### A scan over the strain along [010] under uniaxial stress to reach a wanted maximum zone-centre phonon frequency without LO shift for BaTiO3 (Amm2)

Using VASP 6.6.1 with PBE, we search for the strain along [010] under uniaxial stress at which BaTiO3 (Amm2) has a maximum zone-centre phonon frequency without LO shift of 558 cm⁻¹, to within 1 cm⁻¹. Runs can be done at 0, +1, +2 and +3 %, but not at any setting in between or beyond.

Our starting point is 0 %, which gives 551 cm⁻¹. The first run used the setting at one end of the range, and its value came out too low. That leaves only settings on one side, so the next run uses +2 %. It gives 565 cm⁻¹. A straight line through the last two runs reaches the target at about +1.0 %. The nearest available setting is +1 %, which gives 558 cm⁻¹. That falls close enough to 558 cm⁻¹, and the search is done.